Biaxial strain in the (001) plane as a means of setting the density of Ga4Sb2AsP (Cm)

Using VASP at the PBE level, we search for the biaxial strain in the (001) plane at which the density of Ga4Sb2AsP (Cm) equals 5.17 g/cm³ within 0.01 g/cm³. Calculations could be carried out only at -3, -2, -1 and 0 %.

A first calculation is made at 0 %, giving 5.03 g/cm³. The value obtained so far is too low. Since stretching a crystal usually lowers its density, the next run used -2 %, which gave 5.17 g/cm³. This falls within the tolerance, and the search is accordingly concluded.